### Searching among crystals of space group Pnma for a chosen net spin moment per atom

We look for a crystal with a net spin moment per atom of 3.678 μB, within 0.080 μB, among 12 crystals of space group Pnma. Each candidate is calculated separately with PBE+U, using VASP 6.6.1. Previous calculations supply the volume per atom of all candidates, as shown in the table below.

| candidate | volume per atom (Å³) |
|---|---|
| EuY2Ni | 28.27 |
| Eu2YCo | 30.66 |
| CaCoSiO4 | 12.58 |
| EuMnS2 | 22.92 |
| LiNiCuO2 | 10.49 |
| CaNiSnO4 | 13.48 |
| GdGaPd2 | 18.97 |
| LiCoPO4 | 10.16 |
| GdZn3As3 | 20.96 |
| Ba2CrO4 | 17.54 |
| CrAsO4 | 11.91 |
| CaMnSiO4 | 13.18 |

In earlier results for crystals of space group Pnma, candidates with a larger volume per atom have mostly had a larger net spin moment per atom. This is used here to narrow the choice.

1. The first candidate is LiCoPO4, and its net spin moment per atom comes out as 0.000 μB.
2. The result lies below the target, so the next choice is EuY2Ni, with a larger volume per atom of 28.27 Å³. This gives 1.893 μB.
3. Since the last result is too low, Eu2YCo is chosen next for its larger volume per atom of 30.66 Å³. The calculation gives 3.655 μB.

This crystal meets the requirement, and the search is complete after three runs.